Finding a crystal with a chosen formation energy among crystals that contain germanium

This search looks among 11 crystals that contain germanium for one whose formation energy is -0.5837 eV/atom within 0.1000 eV/atom, calculating candidates one by one with LDA in SIESTA. The table below gives the known mean atomic mass of each candidate.

| candidate | structure | mean atomic mass (u) |
|---|---|---|
| CdCuAgGeTe4 | I-4 | 108.4 |
| MgGeO3 | P4mm | 29.0 |
| CoPtSiGe | P4mm | 88.7 |
| VGe2Sb | P3m1 | 79.5 |
| ZrHfTiGeO8 | I-4 | 43.2 |
| Ti4Si3Ge | R3 | 43.5 |
| Ni2Ru2SiGe3 | Pm | 70.7 |
| SiGe2Sb4 | P2_1/m | 94.3 |
| ZrVSiGe | Pmm2 | 60.7 |
| Co2Ni2Si3Ge | Pm | 49.0 |
| Ge3SeS2 | I4/mmm | 60.2 |

Earlier results for crystals that contain germanium show that those with a higher mean atomic mass mostly have a higher formation energy, and this guided the choice of candidates.

1. Starting with SiGe2Sb4, the calculated formation energy is 0.3367 eV/atom.
2. To bring the result down, we choose a crystal with a lower mean atomic mass, Ni2Ru2SiGe3 at 70.7 u, which gives -0.3406 eV/atom.
3. The straight line through the last two points reaches the target at a mean atomic mass near 62.2 u, and ZrVSiGe, whose mean atomic mass of 60.7 u is closest among those left, yields -0.3794 eV/atom.
4. Since the result lies above the target, we turn to a crystal with a lower mean atomic mass, namely Ge3SeS2 (60.2 u), which yields -0.3673 eV/atom.
5. The result for Ge3SeS2 moved away from the target, against the rule of thumb, so the mean atomic mass is not all that counts. The search continues. With the result too high, the search moves to Co2Ni2Si3Ge, whose mean atomic mass of 49.0 u is lower, and obtains -0.5686 eV/atom.

Its value matches the target of -0.5837 eV/atom within the tolerance, so this crystal is the one the search was looking for.